# Which of the single layers that contain selenium has the density of states near the Fermi level we want

Take 8 single layers that contain selenium. We're looking for a density of states near the Fermi level of 0.363 states/eV per atom, to within 0.010 states/eV per atom. We compute one candidate at a time, with vdW-DF-cx in SIESTA. Each candidate has a known mean nearest-neighbour distance from earlier calculations. They are listed below.

```
candidate  mean nearest-neighbour distance (Å)
HfTaSe4                                  2.629
VMoSe4                                   2.517
VPt2Se6                                  2.539
ScGeSbSe4                                2.713
Pt3Te2Se4                                2.597
NbMoSe4                                  2.572
ZrTeSe                                   2.759
HfMoSe4                                  2.600
```

Here is a useful trend. Among single layers that contain selenium, when the mean nearest-neighbour distance is larger, the density of states near the Fermi level is mostly lower. Earlier results show this. We follow it. The first run is HfMoSe4, and it gives 0.556 states/eV per atom. The value is too high, so we move to a larger mean nearest-neighbour distance. We take ZrTeSe (2.759 Å) and get 0.320 states/eV per atom. From the last two points, a straight line gives a mean nearest-neighbour distance of roughly 2.730 Å. ScGeSbSe4 is closest among the rest, at 2.713 Å. We get 0.365 states/eV per atom. This crystal fits. The search ends here.